Which of the crystals of space group P3m1 has the wanted c-axis lattice thermal conductivity at 300 K

Which of 12 crystals of space group P3m1 has a c-axis lattice thermal conductivity at 300 K of 5 W/(m K), within 1 W/(m K)? The c-axis lattice thermal conductivity at 300 K is calculated with PBEsol in the unnamed code, one candidate at a time.

Values of the Debye temperature from earlier calculations are collected below for all candidates.

| candidate | elastic Debye temperature (K) |
|---|---|
| Al6SbAs4P | 368 |
| Al2GaSbAs2 | 319 |
| Al2In4As5P | 278 |
| Al6SbAs3P2 | 386 |
| ZnCdO2 | 273 |
| AlGaInAs3 | 304 |
| Hg4Te2SeS | 140 |
| Mg2Zn2TeS3 | 275 |
| Ga6SbP5 | 365 |
| Ga2InSbAs2 | 259 |
| Ga4B2Sb3As3 | 285 |
| Al6As5P | 393 |

Among crystals of space group P3m1, a higher Debye temperature has mostly gone with a higher c-axis lattice thermal conductivity at 300 K in earlier results. The search uses this as a guide.

The search begins with Al6SbAs3P2, which gives 12 W/(m K). Al2GaSbAs2 follows, as its Debye temperature of 319 K is lower and the last result was too high. The result is 19 W/(m K). Against the rule of thumb, Al2GaSbAs2 lies further from the target, which shows that Debye temperature alone does not decide. The search continues. Ga2InSbAs2 follows, as its Debye temperature of 259 K is lower and the last result was too high. The result is 6 W/(m K). This matches the target of 5 W/(m K) within the tolerance, and after three runs the crystal sought has been found.